We have 8 sheets that contain sulfur. We want one with an electron affinity of 5.468 eV, give or take 0.030 eV. Each candidate is calculated separately with LAK in VASP 6.6.1.

First, the known values. Earlier calculations give each candidate's band gap, as listed here.

| candidate | band gap (eV) |
|---|---|
| PtS2 | 2.171 |
| Bi2S3 | 1.668 |
| HfS2 | 2.050 |
| GeS2 | 2.122 |
| InS | 2.161 |
| Sc2Pb2S5 | 1.283 |
| Zr2TiSe3S3 | 0.945 |
| Sc2Ge2S5 | 1.574 |

Earlier results give us a hint for sheets that contain sulfur. Those with a larger band gap mostly have a smaller electron affinity. We let this guide the choice.

The search begins with InS. Its electron affinity is 4.450 eV. We fell short. So we pick Sc2Pb2S5, which has a smaller band gap of 1.283 eV. The result is 5.485 eV. That result falls inside the tolerance. The search ends here with this crystal, after two runs.